## Notes on biaxial strain in the (001) plane and the target minimum direct gap of In2SiGeO7 (Cm)

The minimum direct gap of In2SiGeO7 (Cm) should come to 2.91 eV (tolerance 0.03 eV). The biaxial strain in the (001) plane is varied, and each setting is calculated with r2SCAN in VASP. Calculations are limited to -1.5, 0, +1.5 and +3 %.

Beginning with +3 %, the value comes out at 2.86 eV. Too low on the first run, which already used an extreme setting. The remaining choices all lie on one side. Trying 0 %: 3.15 eV. Between 0 % and +3 % the value must cross the target. At +1.5 % the result is 3.01 eV. Between +1.5 % and +3 % the result passes 2.91 eV, yet both miss the tolerance. There is no setting in between. Best available: +3 %, giving 2.86 eV. By a straight line between the two, the target would be reached at roughly +2.5 %.